I am looking for the pressure at which the band gap of MgSiAs2 (I-42d) comes to 1.163 eV (within 0.005 eV), using PBEsol in GPAW. All structures were relaxed beforehand with r2SCAN, and I kept them fixed for the calculations reported here. I have set up calculations at 0, 0.5, 1 and 2 GPa only. Settings between these values are not possible.

My first calculation was at 2 GPa. The result is 1.067 eV.

First run: extreme setting, value too low. Remaining settings lie on one side. Run at 1 GPa gives 1.115 eV.

Fitting a line to the last two runs puts the target at about 0.00 GPa, so I went to 0 GPa as the nearest setting. It gives 1.160 eV.

This meets the target within the tolerance, so I concluded the search after three runs.